We want the density of Os (hcp) at 22.81 g/cm³, within 0.02 g/cm³, and need the pressure that gets us there. Method: PBEsol, program: SIESTA 5.4.2. The available settings are limited to 0, 2, 4 and 6 GPa, and the answer must be sought among these.

Starting point 0 GPa, result 22.70 g/cm³. The value so far is too low. Since pressure raises the density, the next run uses 2 GPa, which gives 22.81 g/cm³. That is within the tolerance, so the search stops here after two runs.